Searching crystals of space group P-3m1 for a target elastic constant C11

Which of 11 crystals of space group P-3m1 has an elastic constant C11 of 262 GPa, within 8 GPa? We calculate the elastic constant C11 one candidate at a time with SevenNet-0+D3(BJ) in SevenNet. Below, each candidate is listed with its volume per atom from earlier calculations.

| candidate | volume per atom (Å³) |
|---|---|
| K3NaSe2O8 | 16.162 |
| K3NaS2O8 | 14.612 |
| BaMgAg2P2O8 | 12.661 |
| LuGa2InO6 | 11.845 |
| AlGa2InO6 | 10.789 |
| K3NaTe2O8 | 17.593 |
| Ba3ZrSn2O9 | 14.651 |
| Hf3Se2S4 | 22.207 |
| In2TeSe | 32.561 |
| Ca2HN | 15.892 |
| MgB2F8 | 11.712 |

The choice is guided by earlier results for crystals of space group P-3m1: where the volume per atom is larger, the elastic constant C11 is mostly lower. The first candidate is BaMgAg2P2O8, with an elastic constant C11 of 163 GPa. Below target, so we choose a smaller volume per atom. AlGa2InO6 (10.789 Å³) gives 266 GPa. Here the search ends, since this is the crystal that was looked for.